### Tuning the lattice parameter a of HfGeO4 (I4_1/a) by pressure

For HfGeO4 (I4_1/a) I look for the pressure that brings the lattice parameter a to 4.8452 Å within 0.0050 Å. The runs are PBEsol calculations done in VASP. Calculations can be done at 0, 5, 10 and 20 GPa and at no other settings.

I start at 5 GPa and obtain 4.8149 Å.

The value so far is too low. Since pressure usually shortens the lattice parameters, I move to 0 GPa, which gives 4.8428 Å.

With this value inside the tolerance, the search is complete after two runs.